This brief looks among 12 crystals that contain tellurium for one with a band gap of 2.56 eV, with a tolerance of 0.06 eV. Runs use PBE0@PBE in GPAW, one candidate at a time. All calculations start from structures relaxed with PBEsol.

Known values of the mean atomic mass for the candidates:

| candidate | structure | mean atomic mass (u) |
|---|---|---|
| Mg3TeC | Pm-3m | 43 |
| Zn2Be2Te3S | Cm | 70 |
| RuTe2 | Pnnm | 119 |
| CaZnTeSe | R3m | 78 |
| Zn2TeSe | P-4m2 | 84 |
| Mg4Te2SeS | Pmm2 | 58 |
| Mg7PbTe2Se6 | Amm2 | 69 |
| Li2Zn3Te4 | P-43m | 80 |
| Mg3Cd3TeS5 | P3m1 | 58 |
| ZnCd2Te3 | Cmc2_1 | 112 |
| Be2TeSe | P-4m2 | 56 |
| MgHg3Te4 | I-42m | 142 |

I rely on a trend from earlier results for crystals that contain tellurium: those whose mean atomic mass is higher mostly have a band gap that is smaller.

Starting with RuTe2, I obtain 1.64 eV.

The result is below the target. Next is Li2Zn3Te4, whose mean atomic mass is lower at 80 u. It gives 2.99 eV.

A linear estimate places the target at about 92 u in mean atomic mass. Among the remaining crystals, Zn2TeSe (84 u) is nearest. Its result is 2.57 eV.

This crystal fits the requirement. Search complete.